At which biaxial strain in the (0001) plane does YB2 (P6/mmm) reach a product of resistivity and mean free path of 10.72 ×10⁻¹⁶ Ω m², within 0.08 ×10⁻¹⁶ Ω m²? This is determined by calculations with PBEsol in the unnamed plane-wave code. No runs are provided outside the set -3.6, -2.4, -1.2 and 0 %.

Starting value: 11.28 ×10⁻¹⁶ Ω m² at 0 %. Result of the first run, at an extreme setting: too high. Settings on one side are therefore excluded, and −2.4 % is run next. It gives 10.19 ×10⁻¹⁶ Ω m². From the last two points, a straight line predicts the target at about −1.2 %. Running at −1.2 %, the nearest available value, gives 10.69 ×10⁻¹⁶ Ω m². The result matches 10.72 ×10⁻¹⁶ Ω m² within the tolerance. The search ends after three runs.

Table of runs, in the order performed:

| strain (%) | resistivity × mean free path (×10⁻¹⁶ Ω m²) |
|---|---|
| 0 | 11.28 |
| −2.4 | 10.19 |
| −1.2 | 10.69 |